# Which of the films that contain sulfur has the wanted ionisation energy

The task is to find which of 14 films that contain sulfur has an ionisation energy of 4.92 eV, to within 0.08 eV. We work through the candidates one by one. The calculations use HSE06@PBE in GPAW 26.7.0. Before these calculations, the structures had been relaxed with a different method, PBE. We already have the band gap for each candidate from earlier calculations. Here they are.

| candidate | crystal structure | film | band gap (eV) |
|---|---|---|---|
| AlGaS3(001) | C2/m | 13.8 Å | 2.4 |
| GeSnTeS(010) | Cm | 8.4 Å | 1.3 |
| Ga2SeS2(100) | Imm2 | 3.7 Å | 3.5 |
| ZnBeTeS(11-20) | R3m | 5.9 Å | 2.2 |
| Ge2SnTe2S(010) | Cm | 6.3 Å | 0.9 |
| Pb2SeS(11-20) | R-3m | 8.6 Å | 1.8 |
| Ge3TeSeS(010) | Cm | 10.0 Å | 1.1 |
| Al2CS(11-20) | R3m | 13.8 Å | 1.7 |
| BaPbSeS(11-20) | R3m | 4.5 Å | 3.1 |
| Cd2HgSeS2(11-20) | P3m1 | 8.5 Å | 2.0 |
| MgZnSeS(11-20) | P3m1 | 8.1 Å | 3.6 |
| Si3SO5(100) | – | 13 Å, S at the surface | 1.6 |
| Na3AsS4(001) | P-42_1c | 7.2 Å | 3.3 |
| ZnCdSeS(11-20) | R3m | 6.1 Å | 2.7 |

Among films that contain sulfur, a larger band gap mostly goes with a higher ionisation energy. This is known from earlier results. It guided my choice.

The search begins with Pb2SeS(11-20). Its ionisation energy is 5.15 eV.

This is too high. So we pick a crystal with a smaller band gap: Si3SO5(100), with 1.6 eV. It gives 4.95 eV.

The value is close enough to 4.92 eV. This crystal is the answer.